The question is which of 10 crystals of space group P3m1 reaches a maximum zone-centre phonon frequency without LO shift of 306 cm⁻¹, give or take 20 cm⁻¹. Each candidate gets its own PET-OMAD-S calculation in UPET. We start from the mean atomic mass of each candidate, which is already known:

| candidate | mean atomic mass (u) |
|---|---|
| NbSi7Ge4C4 | 39.3 |
| ZnCdSe2 | 83.9 |
| Nb6WAs5C2 | 81.4 |
| Cd2PI | 95.7 |
| AlBSb2 | 70.3 |
| Zn2CdTeSe2 | 88.1 |
| AlGa2In3N6 | 49.6 |
| CaPb2BiAs | 147.7 |
| AuBiTe2 | 165.3 |
| TiTa4WC6 | 85.6 |

Here's a helpful pattern: among crystals of space group P3m1, the mean atomic mass and the maximum zone-centre phonon frequency without LO shift tend to move in opposite directions. A higher mean atomic mass mostly means a lower maximum zone-centre phonon frequency without LO shift.

The first candidate is Nb6WAs5C2, which gives 544 cm⁻¹.

Too high. Next is Cd2PI, whose mean atomic mass is higher at 95.7 u, and it gives 317 cm⁻¹.

This crystal fits, and the search ends after two runs.